This search finds the biaxial strain in the (0001) plane that brings the density of Zn2SeS (P3m1) to 4.47 g/cm³, with a tolerance of 0.01 g/cm³. All runs were done with SevenNet-0 in SevenNet 0.13.0. For this question, the choice is limited to -1, 0, +1 and +2 %, since those are the only settings at which runs are possible.

The first run, at 0 %, gives 4.58 g/cm³. The current value is too high, and stretching a crystal usually lowers its density. This points to +1 % as the next setting. The run gives 4.52 g/cm³. From a linear estimate through the last two points, the target should be reached at roughly +1.8 %. Running at the nearest setting, +2 %, gives 4.47 g/cm³. That meets the target within the tolerance, which ends the search after three runs.